The question is at which biaxial strain in the (0001) plane the strain normal to the plane of WMo2 (CdI2 type) reaches 0.82 %, within 0.08 %. I answer it with PET-MAD-S 1.6 calculations in UPET 0.3.1. The available runs cover -1, -0.5, +0.5 and +1 %, with nothing in between.

The first run, at −0.5 %, gives 0.39 %. The value so far is too low. Since a crystal that is stretched in a plane usually gets thinner across it, I move to −1 %, which gives 0.79 %. That result is close enough to 0.82 %, and the search ends after two runs.